To find the biaxial strain in the (001) plane that gives Al5Cu3Pt2 (P4/mmm) a volume per atom of 14.095 Å³ (within 0.020 Å³), we ran a series of PBE calculations in VASP. For this question, the choice is limited to -1.5, -0.75, 0, +0.75 and +1.5 %, since those are the only settings at which runs are possible.

The first run, at 0 %, gives 14.030 Å³.

The current value is too low, and stretching a crystal usually gives it more volume. This points to +0.75 % as the next setting. The run gives 14.093 Å³.

This is acceptably close to the target of 14.095 Å³, so the search is complete.